The aim of this part was to find the biaxial strain in the (100) plane at which the density of LiMgN (Pnma) reached 2.50 g/cm³, within 0.01 g/cm³. To answer this, calculations were run with PET-MAD-S 1.6 in UPET 0.3.1. Runs were possible only at the settings -4.5, -3, -1.5 and 0 %, so the calculations were limited to these values.

I started at 0 %, which gave 2.44 g/cm³.
At this point the value was too low. From physics, stretching a crystal usually lowers its density. Following this, −1.5 % was run next and gave 2.50 g/cm³.
As this was close enough to 2.50 g/cm³, the search was finished.